### Screening crystals of space group I4/mmm for a chosen value of the net spin moment per atom

This section seeks, among 16 crystals of space group I4/mmm, one whose net spin moment per atom is 1.17 μB within 0.05 μB. Each candidate is calculated in turn with PBE in VASP. Listed in the following table is the mean nearest-neighbour distance of each candidate, as obtained in earlier calculations.

\begin{tabular}{lr}
\hline
candidate & mean nearest-neighbour distance (Å) \\
\hline
Ca2RuO4 & 2.04 \\
Nb2CrN3 & 2.11 \\
VO & 2.13 \\
Mn2CoNi12Pt & 2.51 \\
MnNi2Pd & 2.62 \\
Sr2Fe2S2OF2 & 2.36 \\
TlCo2S2 & 2.44 \\
MnNi4 & 2.50 \\
CrHg2O4 & 2.08 \\
AlCo2Ni & 2.51 \\
TmMn2B2C & 1.89 \\
Fe2CoNi & 2.50 \\
Fe2Pt3 & 2.67 \\
Al2Co2Pt & 2.51 \\
Ni3Pd & 2.58 \\
Fe2Au3 & 2.74 \\
\hline
\end{tabular}

Earlier results for crystals of space group I4/mmm show that those with a larger mean nearest-neighbour distance mostly have a larger net spin moment per atom. This guides the choice among the candidates. A first calculation for TlCo2S2 yields 0.35 μB. Next comes Fe2Au3, chosen for its larger mean nearest-neighbour distance of 2.74 Å because the last result was too low, and it yields 1.19 μB. This crystal is therefore the one that was sought.